Solving for biaxial strain in the (0001) plane at a prescribed minimum direct gap of Se (P3_221)

Task: find the biaxial strain in the (0001) plane at which Se (P3_221) has a minimum direct gap of 0.407 eV (tolerance 0.010 eV). Method: PBE+D3(BJ), in VASP. Given: calculations can be carried out at -1, -0.5, 0, +0.5 and +1 % and at no intermediate or further setting.

Run 1 (0 %): 0.508 eV. The result exceeds the target. To find the direction, a second run is made at +1 %, giving 0.606 eV.

The last two runs, joined by a straight line, put the target near −1.03 %. Run at −1 %, the closest available: 0.409 eV. This is close enough to the target, and the search ends here after three runs.